**Locating a given shear modulus among crystals that contain carbon**

Among 10 crystals that contain carbon, a crystal with a shear modulus of 57 GPa, to within 6 GPa, was sought. Candidates were calculated one after another with SevenNet-l3i5, using SevenNet.

Values of the formation energy for each candidate were available from earlier calculations and are listed in the following table.

```json
[
  {"candidate": "CdCS3", "structure": "R-3c", "formation energy (eV/atom)": 0.0073},
  {"candidate": "Ti2VCN2", "structure": "I4mm", "formation energy (eV/atom)": -1.2574},
  {"candidate": "TiMoC", "structure": "P3m1", "formation energy (eV/atom)": -0.5279},
  {"candidate": "Cr2CN", "structure": "P4/mmm", "formation energy (eV/atom)": -0.2130},
  {"candidate": "Ca3TiBi2C", "structure": "P-6m2", "formation energy (eV/atom)": -0.3887},
  {"candidate": "TiTa2V2C5", "structure": "I4/mmm", "formation energy (eV/atom)": -0.5863},
  {"candidate": "Ta2Al3C4", "structure": "P6_3/mmc", "formation energy (eV/atom)": -0.3140},
  {"candidate": "SmB5C", "structure": "P4mm", "formation energy (eV/atom)": -0.2955},
  {"candidate": "Ti2Ta3NbC6", "structure": "Pm", "formation energy (eV/atom)": -0.7535},
  {"candidate": "Cu3SeC", "structure": "Pmmm", "formation energy (eV/atom)": 0.4769}
]
```

Earlier work on crystals that contain carbon had shown a general tendency for a higher formation energy to accompany a lower shear modulus, and the search followed this tendency.

The search began with Ta2Al3C4, which gave a shear modulus of 64 GPa.

To lower the result, a candidate with a higher formation energy was selected, namely SmB5C (−0.2955 eV/atom). It gave 60 GPa.

The value agreed with the target of 57 GPa, so this crystal was taken as the one sought.